The question is at which biaxial strain in the (010) plane the volume per atom of HfWO5 (Pmn2_1) reaches 14.240 Å³, within 0.020 Å³. I answered it with PBEsol calculations in VASP. At the moment the only settings I can compute are -1, -0.5, 0, +0.5 and +1 %.

Starting at 0 %, I got 14.123 Å³. The current value is too low. The relevant fact here is that stretching a crystal usually gives it more volume. Following it, the next setting is +0.5 %. That run gives 14.228 Å³. That is close enough to the target of 14.240 Å³, and I stopped there.